Minimum direct gap of Rb2TaNbO6 (Pmm2) as a function of pressure

This section searches for the pressure that gives Rb2TaNbO6 (Pmm2) a minimum direct gap of 2.623 eV, with a tolerance of 0.030 eV. All runs use r2SCAN, as implemented in GPAW. Calculations are available only at 0, 5, 10 and 20 GPa.

The search begins at 0 GPa, with a result of 2.916 eV. The value from the first run, at the end of the range, is too high. The search therefore continues on the one remaining side with 10 GPa, which yields 2.436 eV.

From a linear estimate through the last two points, the target lies at about 6.1 GPa. The run at the nearest available setting, 5 GPa, gives 2.611 eV. This meets the target of 2.623 eV within the tolerance, and no further runs are needed.